**A target elastic constant C44 among crystals that contain oxygen**

Among 10 crystals that contain oxygen, the task is to identify a crystal whose elastic constant C44 equals 36 GPa within 2 GPa. Each candidate in turn is calculated with PBEsol in VASP 6.6.1.

For each candidate, the formation energy is already known from earlier calculations. These values are listed below.

```
candidate	formation energy (eV/atom)
ScAl2BiO6 (R3)	-2.7467
HfSnPb2O6 (P4/mmm)	-2.0535
CaZn5O6 (R3)	-1.7171
TeO2 (P4_32_12)	-1.1194
ZnAl2O4 (spinel)	-2.7373
Zr2HfPb3O9 (P3m1)	-2.6025
Zn2SeO (P-4m2)	-0.9560
MgCuO2 (P-4m2)	-1.5552
LaLuO3 (P6_3/mmc)	-3.5545
WPbO4 (I4_1/a)	-1.9469
```

For crystals that contain oxygen, it is known from earlier results that the formation energy and the elastic constant C44 mostly move in opposite directions: those with a higher formation energy tend to have a lower elastic constant C44. This served as a guide in choosing.

1. The search begins with TeO2, for which the calculation gives 31 GPa.
2. As this is below the target, the next candidate is MgCuO2, whose formation energy of -1.5552 eV/atom is lower. Its calculation yields 33 GPa.
3. A straight line through the last two results puts the target at a formation energy of about -2.2089 eV/atom. Of the remaining candidates, HfSnPb2O6 comes nearest, with -2.0535 eV/atom, and it gives 76 GPa.
4. A linear estimate from the two most recent results places the target near a formation energy of -1.5900 eV/atom. Among the crystals left, CaZn5O6, with -1.7171 eV/atom, is closest and yields 36 GPa.

With this result the search is complete: this crystal is the one that was looked for, and it took four runs to find it.